Selection of a crystal with a given mean nearest-neighbour distance from crystals of three elements

This search determines which of 11 crystals of three elements reaches a mean nearest-neighbour distance of 2.1273 Å within 0.0300 Å. The mean nearest-neighbour distance is obtained with r2SCAN in VASP, for one candidate per run. The following table gives the mean atomic mass of every candidate, which is available in advance.

```
candidate  structure  mean atomic mass (u)
ZnAl6Hg       P4/mmm                 53.48
SrMg2As2       P-3m1                 57.21
Ti3GeO8         P312                 28.69
TlAuPd2       P4/mmm                153.55
NbAl3C4         Cmmm                 27.74
TiNbN2          Pmm2                 42.20
Si6SnPb          R3m                 61.80
TaCdSe2        P-6m2                112.83
Ba3Pb2O7      I4/mmm                 78.20
Ge8Se5S3        C2/m                 67.00
InRuPb          Imma                141.03
```

Among crystals of three elements, a higher mean atomic mass has mostly gone with a larger mean nearest-neighbour distance in earlier results. The next candidate is chosen on this basis.

The search begins with Ge8Se5S3, which gives 2.7429 Å.

Above target. Selecting a lower mean atomic mass: NbAl3C4, mean atomic mass 27.74 u, result 2.1446 Å.

The search is complete: the crystal sought has been identified after two runs.